Goal: pick, from 14 point defects in crystals that contain cadmium, a crystal with a defect formation energy of 0.433 eV within 0.100 eV. The defect formation energy comes from PET-OMAD-S runs in UPET, one candidate at a time.

The table below lists the maximum shift of a host atom of each candidate from earlier calculations.

| candidate | crystal structure | defect | max. shift of a host atom (Å) |
|---|---|---|---|
| Cd4HgS5 | R3m | S vacancy (site 2 of 5), cell of 29 atoms | 1.224 |
| ZnCdO2 | P3m1 | Zn-on-Cd antisite, cell of 36 atoms | 0.213 |
| SrCd | CsCl type | N interstitial, cell of 33 atoms | 0.251 |
| CdHgTeS | P-4m2 | Te vacancy (next to 4 Hg), cell of 31 atoms | 3.234 |
| CdPd5As | P4/mmm | Pd-on-Cd antisite, cell of 28 atoms | 0.041 |
| Cd3SeS2 | P3m1 | Se vacancy (site 1 of 2), cell of 35 atoms | 0.579 |
| ZnCdSeS | Pmm2 | S vacancy, +0.75% biaxial strain in the (100) plane, cell of 31 atoms | 0.693 |
| CdRh2Sn | Heusler | Sn vacancy, cell of 31 atoms | 0.117 |
| Zn3CdO4 | P-4m2 | Cd interstitial, cell of 33 atoms | 2.215 |
| Zn7CdS8 | P3m1 | S vacancy (site 8 of 8), cell of 47 atoms | 0.890 |
| HgCdTe2 | P-4m2 | Hg-on-Cd antisite, cell of 32 atoms | 0.011 |
| ZnCd3Te4 | P-43m | H interstitial, cell of 33 atoms | 0.611 |
| Cd3Te2Se | C2 | Se-on-Te antisite, cell of 24 atoms | 0.141 |
| Zn2Cd2SeS3 | P3m1 | S vacancy (site 2 of 3), cell of 31 atoms | 0.478 |

Among point defects in crystals that contain cadmium, those with a larger maximum shift of a host atom mostly have a higher defect formation energy, according to earlier results. We use this to choose the next candidate.

The first candidate is the S vacancy in Zn7CdS8, with a defect formation energy of 3.202 eV. Above target. Next comes the Hg-on-Cd antisite in HgCdTe2, with a smaller maximum shift of a host atom (0.011 Å), and the result is 0.487 eV. That result matches the target within the tolerance, and this crystal is the one the search looks for.